The question is which of 13 crystals of space group Fmm2 that contain sulfur has a band gap of 0.98 eV, within 0.08 eV. The band gap is calculated for one candidate at a time, with HSE06 in VASP. The crystal structures had been relaxed beforehand with a different method, r2SCAN.

The table below lists the mean atomic mass of each candidate. These values are already known.

```json
[
  {"candidate": "Zn2AlAgSe2S2", "mean atomic mass (u)": 61},
  {"candidate": "CdAg2SnSe2S2", "mean atomic mass (u)": 84},
  {"candidate": "K2HgSnTe2S2", "mean atomic mass (u)": 90},
  {"candidate": "ZnCu2GeSe2S2", "mean atomic mass (u)": 61},
  {"candidate": "Li2ZnGeSe2S2", "mean atomic mass (u)": 47},
  {"candidate": "Tl4Se3S", "mean atomic mass (u)": 136},
  {"candidate": "TiZnCu2Se2S2", "mean atomic mass (u)": 58},
  {"candidate": "In4TeSe2S", "mean atomic mass (u)": 97},
  {"candidate": "GaCd2AgSe2S2", "mean atomic mass (u)": 78},
  {"candidate": "Tl4SeS3", "mean atomic mass (u)": 124},
  {"candidate": "Ag2HgSnTe2S2", "mean atomic mass (u)": 107},
  {"candidate": "Mg2ZnHgTe2S2", "mean atomic mass (u)": 79},
  {"candidate": "Cu2HgGeTe2S2", "mean atomic mass (u)": 90}
]
```

Within crystals of space group Fmm2 that contain sulfur, crystals with a higher mean atomic mass mostly show a smaller band gap. This comes from earlier results. It guides which candidate we try.

Mg2ZnHgTe2S2 is the first candidate. It gives a band gap of 1.77 eV. The value is too high. We therefore choose a crystal with a higher mean atomic mass. That crystal is Ag2HgSnTe2S2, with 107 u. It gives 0.34 eV. A straight line through the last two results puts the target at a mean atomic mass of about 94 u. Among the remaining candidates, In4TeSe2S comes nearest, at 97 u. It gives 0.39 eV. Since the result is too low, the next candidate has a lower mean atomic mass. It is CdAg2SnSe2S2, whose mean atomic mass is 84 u. The calculation gives 0.93 eV. This crystal meets the target within the tolerance. No further candidates are needed.